## Search among crystals of space group Cm that contain phosphorus for a chosen bulk modulus

The question here is which of 10 crystals of space group Cm that contain phosphorus has a bulk modulus of 64 GPa, within 2 GPa. The bulk modulus was calculated with PET-MAD-S 1.6+D3(BJ) in UPET, for one candidate at a time.

The table below gives the formation energy for each candidate, as obtained in earlier calculations.

| candidate | formation energy (eV/atom) |
|---|---|
| AlIn2AsP2 | −0.4443 |
| Ca2Mg4Bi3P | −0.7824 |
| Ga4SbAs2P | −0.3701 |
| Al6Sb3AsP2 | −0.3730 |
| In6SbAsP4 | −0.3157 |
| AlB5PN5 | −1.0257 |
| Cd2SbPS6 | −0.4829 |
| GaB5PN5 | −0.9991 |
| AlB2PN2 | −0.6376 |
| InB5PN5 | −0.9469 |

Among crystals of space group Cm that contain phosphorus, a higher formation energy mostly goes with a lower bulk modulus, according to earlier results. This guides which candidate to try next. A first calculation for AlIn2AsP2 gives 68 GPa. This is above the target, so we turned to Al6Sb3AsP2, whose formation energy of −0.3730 eV/atom is higher. Its result is 63 GPa. With this result, the crystal is identified after two runs.